**Which of the crystals of space group R-3m that contain oxygen has the wanted band gap**

Search among 12 crystals of space group R-3m that contain oxygen for one with a band gap of 1.9 eV, with a tolerance of 0.2 eV. The band gap of each candidate is calculated in turn, with mBJ in VASP. The geometries used here come from an earlier relaxation with PBE. Candidates and their known mean atomic mass:

```
candidate    mean atomic mass (u)
CsLi6BiO6                   34.25
NaLi6BiO6                   26.40
NaYO2                       35.97
Sn4BiSb3O14                 57.87
Li2NbCo3O8                  29.40
InAgO2                      63.67
K2CdSe2O6                   40.41
CsBiO2                      93.47
KBiO2                       70.02
Zr4BiSb3O14                 52.87
MgO2                        18.77
RbBiO2                      81.61
```

Within crystals of space group R-3m that contain oxygen, earlier results mostly pair a higher mean atomic mass with a smaller band gap. The selection follows this.

For Li2NbCo3O8, the first candidate, the calculated band gap is 3.1 eV. The result lies above the target, so the search moves to a higher mean atomic mass. K2CdSe2O6, at 40.41 u, gives 5.4 eV. Against expectation, K2CdSe2O6 lands further from the target. Clearly mean atomic mass is not the only factor, and the search continues. With the value too high, RbBiO2 comes next for its higher mean atomic mass of 81.61 u, and it gives 1.8 eV. This is the crystal we were looking for, so the search stops here.